**Finding the pressure that gives CrWO6 (P4/nmm) a chosen density**

At which pressure does the density of CrWO6 (P4/nmm) reach 5.503 g/cm³, within 0.040 g/cm³? We answer this with r2SCAN calculations in VASP. The setting must come from the list 0, 5, 10 and 15 GPa, as these are the only values at which a run is possible.

The search opens with a run at 15 GPa. It yields 5.653 g/cm³.

The value so far is too high. Since pressure raises the density, the next run moves to 10 GPa, which gives 5.503 g/cm³. This meets the target 5.503 g/cm³ within the tolerance and ends the search after two runs.